**Locating a target minimum direct gap among crystals of space group P2/m**

The search is for a crystal among 11 crystals of space group P2/m whose minimum direct gap is 1.5 eV, within 0.1 eV. Candidates are calculated one at a time with LAK in VASP. The structures entering these calculations are those obtained earlier by relaxation with PBE. The candidates and their known mean atomic masses are as follows.

```
candidate  mean atomic mass (u)
InCu2BiO4                  64.4
GaInCu2O4                  47.0
ScInCu2O4                  43.9
Pb4Te2SeS                 149.4
YScO3                      36.4
AlInCu2O4                  41.6
AlGaSnO5                   36.9
Mg7ZnO8                    22.7
ScAl2InN4                  33.7
ScGaSnO5                   39.2
GaInSnO5                   47.9
```

Previous results for crystals of space group P2/m show mean atomic mass and minimum direct gap mostly moving in opposite directions, those with a higher mean atomic mass having a smaller minimum direct gap. This guides the selection. The calculation for the first candidate, GaInCu2O4, yields 0.9 eV. To raise the value, a crystal with a lower mean atomic mass is needed. ScAl2InN4, with 33.7 u, gives 2.6 eV. A straight line through the last two results puts the target at a mean atomic mass of about 42.3 u. Among the crystals left, AlInCu2O4 comes nearest, with 41.6 u, and it gives 1.5 eV. The value matches 1.5 eV within the tolerance, so this is the crystal sought.